Which of the 9 crystals of space group P4_12_12 has a density of 2.76 g/cm³? A result within 0.10 g/cm³ is accepted, and the density is obtained for each candidate separately from r2SCAN calculations in VASP.

Values of mean atomic mass, already available for all candidates, are listed here.

```
candidate  mean atomic mass (u)
PbH2                      69.74
SiTe2                     94.43
GeS2                      45.58
ZnP4                      37.86
HgP4                      64.90
CdP4                      47.26
GeO2                      34.88
SiO2                      20.03
LiScO2                    20.97
```

Among crystals of space group P4_12_12, a higher mean atomic mass has mostly been found to go with a higher density. The choice of candidates is guided accordingly.

The search is begun with SiTe2, for which 4.59 g/cm³ is obtained.

A value above the target calls for a crystal with a lower mean atomic mass. The choice falls on HgP4 (64.90 u), which yields 5.14 g/cm³.

Against expectation, HgP4 has taken the search further from the target. Thus the mean atomic mass alone does not decide the outcome, and further candidates must be tried. Since the result exceeds the target, the next candidate should have a lower mean atomic mass. LiScO2 is chosen (20.97 u), and 2.70 g/cm³ is obtained.

The crystal sought has thus been found, after three runs.